This search addresses the strain along [001] under uniaxial stress at which Fe2GeSeS2 (Pc) attains a density of 6.47 g/cm³ (tolerance 0.01 g/cm³), using UPET at the PET-OMAD-S level. The accessible settings were limited to -2.4, -1.6, -0.8 and 0 %, and no intermediate values were considered.

An initial run at 0 % yields 6.44 g/cm³. The current value was too low. Given that stretching a crystal usually lowers its density, a run at -1.6 % was carried out, and 6.50 g/cm³ was found. Linear estimation based on the last two runs gives a setting of about -0.80 %. The run at -0.8 %, the closest available, results in 6.47 g/cm³. The result falls within the tolerance, and the search was terminated at this point.